The search determines the strain along [0001] under uniaxial stress at which the density of Li2TaVO6 (R3) reaches 5.449 g/cm³ to within 0.005 g/cm³, using MACE-MPA-0 calculations in MACE. Values exist only at 0, +1, +2 and +3 %, with no intermediate settings.

The first run, at 0 %, gives 5.483 g/cm³.

The value so far is too high. Since stretching a crystal usually lowers its density, the next run uses +2 %, which gives 5.417 g/cm³.

A linear estimate places the target at about +1.0 %. The run at the nearest setting, +1 %, yields 5.451 g/cm³.

The target of 5.449 g/cm³ is thus met within the tolerance.

The table below gives every run in sequence.

| strain (%) | density (g/cm³) |
|---|---|
| 0 | 5.483 |
| 2 | 5.417 |
| 1 | 5.451 |